Finding the biaxial strain in the (0001) plane that gives GeSnO4 (P-3m1) a prescribed strain normal to the plane

For GeSnO4 (P-3m1), the strain normal to the plane depends on the biaxial strain in the (0001) plane. The aim is to find the setting that gives -1.585 % within a tolerance of 0.200 %, and rVV10 calculations in VASP are used for this. It is assumed that runs are possible at -2, -1, +1 and +2 % and at no other settings.

First, the calculation is carried out at +1 %. The result is -0.832 %.

It is known that a crystal that is stretched in a plane usually gets thinner across it. With the current value too high, the setting is therefore moved to +2 %, and -1.661 % is obtained.

The required value, -1.585 %, is reproduced within the tolerance, and the search is concluded.